### Dependence of the Young's modulus of ZnCd5Te3Se3 (Cm) on share of Cd replaced by Hg

Calculations with LAMMPS 22 Jul 2025 at the Stillinger-Weber level are used to find the share of Cd replaced by Hg at which ZnCd5Te3Se3 (Cm) has a Young's modulus of 60.6 GPa ± 0.9 GPa. No runs are provided outside the set 0, 20, 60, 80 and 100 %.

Run 1: 60 %, result 54.5 GPa.

The value is below the target, and the direction of change is not yet known. A second run at 100 % gives 47.3 GPa.

Fitting a straight line to the last two results puts the target near 26 %. The run at 20 %, the closest available setting, gives 61.1 GPa.

With 61.1 GPa at 20 %, the target of 60.6 GPa is met after three runs.